The question: which of 15 films with (100) faces has an ionisation energy of 6.608 eV, within 0.080 eV? We calculate the ionisation energy with HSE06 in the unnamed code, one candidate at a time. The crystal structures had been relaxed beforehand, using PBEsol. We start from known values. Earlier calculations give the following band gaps:

```
candidate           crystal structure                     film  band gap (eV)
CdCu2SiTe4(100)                 I-42m                   15.2 Å            1.1
SrCaTi2O6(100)                  I-42m                    5.4 Å            4.9
SrO2(100)                           –   10 Å, O at the surface            4.0
Cs2NbCuSe4(100)                  Fddd                    5.7 Å            1.2
Sr2Fe2Se2OF2(100)              I4/mmm                    4.0 Å            1.8
ZnBeGeSnP4(100)                   I-4                   13.5 Å            0.5
Y2O3(100)                        C2/m                   18.2 Å            4.8
LiGeBO4(100)                      I-4                    6.8 Å            4.3
Na3LiAgBr2Cl3(100)               Imm2                    6.0 Å            3.0
AlIn2Sb2As(100)                  Imm2                    8.8 Å            1.4
PbO2(100)                        Pbcn                    7.6 Å            1.3
TaCrO4(100)                    Pmn2_1                    9.1 Å            2.8
Sr2SeO3(100)                        –  10 Å, Se at the surface            2.7
AlGaInSb3(100)                   Imm2                    6.7 Å            0.4
MgTe3(100)                    P-42_1m                    3.9 Å            1.6
```

For films with (100) faces, earlier results suggest a simple rule: a larger band gap mostly means a higher ionisation energy. We follow it here.

The first candidate is AlIn2Sb2As(100), and its ionisation energy comes out as 5.078 eV. Since the result is below the target, we pick SrO2(100), with a larger band gap of 4.0 eV. Result: 5.106 eV. That is too low, so next we take a crystal with a larger band gap: SrCaTi2O6(100), whose band gap is 4.9 eV. It gives 6.603 eV. That is within the tolerance, so the search is over.